I want to find which of 12 point defects in crystals that contain aluminium has a substitution energy of 6.13 eV, within 0.20 eV. I calculate the substitution energy one candidate at a time with PBE in Quantum ESPRESSO 7.5. I list the change in volume per atom of each candidate here, as known from earlier calculations.

```json
[
  {"candidate": "MgHfAl2O6", "crystal structure": "Imm2", "defect": "Bi-doped, cell of 40 atoms", "change in volume (%)": 2.98},
  {"candidate": "YAl3N4", "crystal structure": "C2/m", "defect": "Cd-doped, cell of 32 atoms", "change in volume (%)": 2.56},
  {"candidate": "ScAlN2", "crystal structure": "R-3m", "defect": "C-doped, cell of 28 atoms", "change in volume (%)": 0.96},
  {"candidate": "Al2GaInO6", "crystal structure": "R3", "defect": "Ge-doped, cell of 40 atoms", "change in volume (%)": 1.99},
  {"candidate": "Al5As4P", "crystal structure": "R3m", "defect": "S-doped, cell of 40 atoms", "change in volume (%)": -0.13},
  {"candidate": "AlMo6Si", "crystal structure": "Pm-3", "defect": "Ge-doped, cell of 32 atoms", "change in volume (%)": 0.41},
  {"candidate": "AlGaIn2O6", "crystal structure": "R3", "defect": "Cd-doped, cell of 40 atoms", "change in volume (%)": 4.65},
  {"candidate": "AlGa2InO6", "crystal structure": "R3", "defect": "Pb-doped, cell of 40 atoms", "change in volume (%)": 1.63},
  {"candidate": "Nb2AlC", "crystal structure": "R-3m", "defect": "P-doped, cell of 28 atoms", "change in volume (%)": 3.04},
  {"candidate": "Al2PN", "crystal structure": "R3m", "defect": "Ge-doped, cell of 28 atoms", "change in volume (%)": -0.28},
  {"candidate": "AlGaO3", "crystal structure": "R-3", "defect": "Sn-doped, cell of 40 atoms", "change in volume (%)": 4.14},
  {"candidate": "AlGa2In3N6", "crystal structure": "Cm", "defect": "S-doped, cell of 36 atoms", "change in volume (%)": 3.73}
]
```

The choice is guided by earlier results for point defects in crystals that contain aluminium, where a larger change in volume per atom has mostly come with a higher substitution energy.

The first candidate is Bi-doped MgHfAl2O6, and its substitution energy comes out as 5.85 eV. To bring the value up I go to a larger change in volume per atom: P-doped Nb2AlC at 3.04 % gives 1.45 eV. The rule of thumb fails for P-doped Nb2AlC: the result moved away from the target. Clearly the change in volume per atom is not all that matters. I keep searching. To bring the value up I go to a larger change in volume per atom: Cd-doped AlGaIn2O6 at 4.65 % gives 6.49 eV. Going by a straight line through the last two results, the target lies near a change in volume per atom of 4.54 %. The closest remaining candidate is Sn-doped AlGaO3, at 4.14 %, which gives 6.18 eV. I stopped here, since this crystal fits the target of 6.13 eV.